Selection among crystals that contain selenium by effective electron mass

To find a crystal with an effective electron mass of 0.25 mₑ (tolerance 0.02 mₑ) among 10 crystals that contain selenium, we calculated candidates individually with SCAN in VASP. Each structure had been relaxed with rev-vdW-DF2 before the present calculations. As a starting point, the following table gives the band gap of each candidate from earlier calculations.

\begin{tabular}{lrr}
\hline
candidate & structure & band gap (eV) \\
\hline
W2Mo2Te6SeS & Cm & 0.541 \\
Mo4Te2SeS5 & Cm & 0.655 \\
BiSbSe2S & Cm & 0.477 \\
WMo2Se2S4 & P3m1 & 0.620 \\
Sn3Se2S4 & P3m1 & 1.055 \\
GeSnSe2 & Cmc2\_1 & 0.332 \\
Bi2Sb2Te3SeS2 & Cm & 0.565 \\
WMoTe3Se & Imm2 & 0.655 \\
WMo3Se4S4 & Pm & 0.858 \\
BiSbTeSeS & Cm & 0.465 \\
\hline
\end{tabular}

Among crystals that contain selenium, a larger band gap has mostly gone with a larger effective electron mass in earlier results. The search was guided by this relation.

For WMo2Se2S4, the first candidate, the calculated effective electron mass is 0.62 mₑ. Being too high, the value calls for a smaller band gap. For GeSnSe2, with 0.332 eV, the result is 0.22 mₑ. With the value below the target, we turned to BiSbTeSeS, whose band gap is larger at 0.465 eV, giving 0.40 mₑ. With the results in hand and the search rule applied, the wanted crystal is expected to have a band gap between 0.332 eV and 0.465 eV. Among the candidates not yet tried, none lies in that range, and the search therefore ends here. The closest value was found for GeSnSe2, namely 0.22 mₑ.